Using PBEsol in VASP 6.6.1, we look for the biaxial strain in the (10-10) plane at which the volume per atom of MgZn5O6 (R3) equals 11.761 Å³ to within 0.030 Å³. Keep in mind that calculations are available only at -3, -1.5, 0, +1.5 and +3 %, so the answer has to be one of these settings.

At 0 %, the first calculation yields 11.857 Å³. So far the result is too high. Recall that stretching a crystal usually gives it more volume. Following that, we try -3 % next and obtain 11.564 Å³. Drawing a straight line through the last two results, we expect the target at about -1.0 %. The nearest setting we can use is -1.5 %, and it gives 11.707 Å³. No setting meets the tolerance. The target of 11.761 Å³ lies between the results for -1.5 % and 0 %, which are neighbouring settings, but neither result is close enough. The closer of the two is -1.5 %, with 11.707 Å³. A straight line between the two results reaches 11.761 Å³ at about -1.0 %.